Among 10 crystals of three elements, one is sought whose volume per atom equals 16.6 Å³, to within 0.6 Å³. Candidates are calculated one after another with r2SCAN+D3(BJ)-ATM, using the unnamed plane-wave code. Each candidate's mean atomic mass has been determined previously and is shown below.

| candidate | structure | mean atomic mass (u) |
|---|---|---|
| Sc3InN4 | Pmm2 | 38 |
| Ga8SbP7 | F-43m | 56 |
| Ga3As2N | I-4m2 | 62 |
| MgZn3Se4 | Cm | 67 |
| Al6As5P | P31m | 47 |
| Na5LiC6 | Imm2 | 16 |
| Cd4SeS3 | P3m1 | 78 |
| MgNbPt2 | P4/mmm | 127 |
| HgZnTe2 | P-4m2 | 130 |
| Mg3Zn5Te8 | Cm | 89 |

The choice of candidates rests on earlier findings for crystals of three elements, according to which their mean atomic masses and volumes per atom mostly increase together.

1. The initial candidate, HgZnTe2, gives a value of 31.4 Å³.
2. Since the value exceeds the target, the search turns to a crystal with a lower mean atomic mass, namely Al6As5P (47 u). The result is 22.2 Å³.
3. Because this value is above the target, the next calculation concerns Na5LiC6, whose mean atomic mass is lower, at 16 u. It returns 16.4 Å³.

The result matches the target of 16.6 Å³, so this crystal is the one sought, found after three runs.